## Locating the thickness of a film with (10-10) faces at which W2Mo (CdI2 type) reached the desired mean nearest-neighbour distance

For W2Mo (CdI2 type), the aim was to find the thickness of a film with (10-10) faces at which the mean nearest-neighbour distance came to 2.7032 Å, to within 0.0040 Å. This was done by calculations with EAM, using LAMMPS 22 Jul 2025. Calculations could be performed at 3.9, 7.7, 11.6 and 15.4 Å, and at these settings alone.

Starting at 11.6 Å, the calculation gave 2.6896 Å. The value was too low. Since one run alone did not indicate the direction, a second one followed at 7.7 Å, giving 2.6685 Å. Going the other way, to 15.4 Å, gave 2.7016 Å, since the last step had led away from the target. With 2.7016 Å at 15.4 Å, the target was met, and no further runs were needed. The search had taken three runs.